**Target uniaxial stress of Si5Ge (P-3m1): scan over strain along [0001] under uniaxial stress**

Calculations with Tersoff in LAMMPS 22 Jul 2025 were used to find the strain along [0001] under uniaxial stress giving Si5Ge (P-3m1) a uniaxial stress of 1.7 GPa, within 0.3 GPa. Runs were possible only at the following settings: -2, -1, +1 and +2 %.

At −1 %, the first run gave −1.7 GPa.

The result up to this point was too low, and more stretching needs more tensile stress. The search therefore went on with +1 %, which gave 1.6 GPa. This was within the tolerance, and the search ended after two runs.